I wanted to know at which biaxial strain in the (001) plane the maximum atomic spin moment of La2CoO4 (I4/mmm) reaches 1.33 μB, within 0.01 μB. I answered this with calculations using PBEsol in VASP. My runs can be set up at -2.4, -1.2, 0, +1.2 and +2.4 % and nowhere else.

My first run was at 0 %, and the result is 1.41 μB. That is too high, and one run does not show which way to go, so I made a second run at +2.4 %. It gives 1.55 μB. The linear estimate from the last two runs is about -1.4 %. I used -1.2 %, the nearest setting available, and it gives 1.33 μB. The result meets the target of 1.33 μB within the tolerance, so the search ends after three runs.

All runs are collected in the following table in the order in which they were carried out.

| strain (%) | max. spin moment of an atom (μB) |
|---|---|
| 0 | 1.41 |
| 2.4 | 1.55 |
| -1.2 | 1.33 |